Which biaxial strain in the (001) plane brings the in-plane stress of Mo4Se7S (Pm) to a set value?

At which biaxial strain in the (001) plane does the in-plane stress of Mo4Se7S (Pm) reach -6.49 GPa, within 0.60 GPa? You answer this with PET-MAD-S 1.6+D3(BJ) calculations in UPET 0.3.1. You can run the calculation only at -3, -1.5, +1.5 and +3 %.

The first run, at +3 %, gives 5.34 GPa. So far the result is too high. We know that more stretching needs more tensile stress. This tells us which side to search, and the next run uses -1.5 %, which gives -3.07 GPa. From a linear estimate, the target lies at about -3.3 %. You run the nearest setting, -3 %, which gives -6.67 GPa. This lies within the tolerance, so the search stops.

The table below lists every run described above, in the order in which they were made.

```
strain (%),in-plane stress (GPa)
3,5.34
-1.5,-3.07
-3,-6.67
```